**Setting the volume per atom of InSnBrO3 (Pmmm) by biaxial strain in the (001) plane**

The aim here is to find the biaxial strain in the (001) plane at which InSnBrO3 (Pmmm) has a volume per atom of 16.806 Å³, give or take 0.040 Å³. Each run uses MACE-MPA-0 in MACE 0.3.16. The available settings are limited to 0, +0.8, +1.6 and +2.4 %.

The first run, at 0 %, gives 16.564 Å³.

The value so far is too low. Since stretching a crystal usually gives it more volume, the next run uses +0.8 %, which gives 16.798 Å³. That is within tolerance of the target, so the search stops here after two runs.